Searching films that contain mercury for a chosen ionisation energy

Our target is an ionisation energy of 6.1 eV, with a tolerance of 0.1 eV, somewhere among 10 films that contain mercury. We calculate the candidates one by one with r2SCAN in GPAW.

For each candidate, the band gap is already available from earlier calculations. The values are as follows.

| candidate | crystal structure | film | band gap (eV) |
|---|---|---|---|
| MgHg2S3(11-20) | P3m1 | 8.2 Å | 1.72 |
| KHgSe(001) | C2/m | 14.5 Å | 1.12 |
| ZnHg2Te3(010) | Imm2 | 13.8 Å | 0.97 |
| MgHgSe2(11-20) | R3m | 10.7 Å | 1.54 |
| ZnHgSeS(11-20) | R3m | 8.1 Å | 1.58 |
| ZnCdHgTe3(11-20) | P3m1 | 9.0 Å | 1.57 |
| Cu2HgI4(101) | I-42m | 5.4 Å | 1.56 |
| MgBeHgS3(11-20) | P3m1 | 7.7 Å | 2.35 |
| ZnHgSe2(11-20) | P3m1 | 6.2 Å | 1.86 |
| HgTe(10-10) | wurtzite | 8.0 Å | 1.01 |

Earlier results for films that contain mercury show that those with a larger band gap mostly have a higher ionisation energy. This guides which candidate to try next.

For the first candidate, KHgSe(001), the calculation gives 3.4 eV. The result is below the target. We move to a crystal with a larger band gap, MgBeHgS3(11-20) at 2.35 eV, and obtain 6.0 eV. This is the crystal the search was looking for.